For Li8PtO6 (R-3), we look for the pressure that brings the mean nearest-neighbour distance to 1.856 Å, allowing a tolerance of 0.003 Å. Each run is a calculation with PBEsol in VASP. The calculations are limited to a fixed set of settings, namely 0, 2.5, 5 and 10 GPa, and no values in between are available.

We begin at 0 GPa and obtain 1.915 Å. The value so far is too high. Since pressure usually brings the atoms closer together, the next setting should lie on the side this indicates, and so we take 2.5 GPa, which gives 1.898 Å. The straight line through the two most recent results crosses the target close to 8.7 GPa. So we run at 10 GPa, the nearest setting, and get 1.857 Å. This result is within the tolerance, so the search is finished.